**Finding a target minimum direct gap in films that contain silicon**

Goal: among 10 films that contain silicon, find one whose minimum direct gap is 2.9 eV within 0.1 eV. Calculations use PBE in the unnamed code, one crystal at a time.

For each candidate, the mean nearest-neighbour distance is known from earlier calculations:

\begin{tabular}{lrrr}
\hline
candidate & crystal structure & film & mean nearest-neighbour distance (Å) \\
\hline
ZnSiO3(100) & C2/m & 10.0 Å & 1.794 \\
TiSiO4(100) & Cmmm & 9.4 Å & 1.790 \\
Si2Ge5C3(11-20) & R3m & 6.9 Å & 2.022 \\
HfSiO4(110) & I4\_1/amd & 9.4 Å & 1.727 \\
SiGeO4(001) & P2\_1 & 7.1 Å & 1.634 \\
Y2Si2O7(110) & C2/m & 10.8 Å & 1.748 \\
MgSiO3(001) & C2/m & 11.1 Å & 1.703 \\
Ga2SiGeO7(010) & Cm & 12.2 Å & 1.742 \\
MgSiP2(110) & I-42d & 16.2 Å & 2.313 \\
Al4SiC2(11-20) & R-3m & 7.1 Å & 2.038 \\
\hline
\end{tabular}

Among films that contain silicon, mean nearest-neighbour distance and minimum direct gap mostly move in opposite directions: a larger mean nearest-neighbour distance tends to mean a smaller minimum direct gap. This guides our choice.

1. We start with MgSiO3(001), which gives 2.6 eV.
2. Since the result is too low, the next candidate has a smaller mean nearest-neighbour distance: SiGeO4(001), at 1.634 Å, giving 2.9 eV.

The result meets the target of 2.9 eV, so this is our crystal.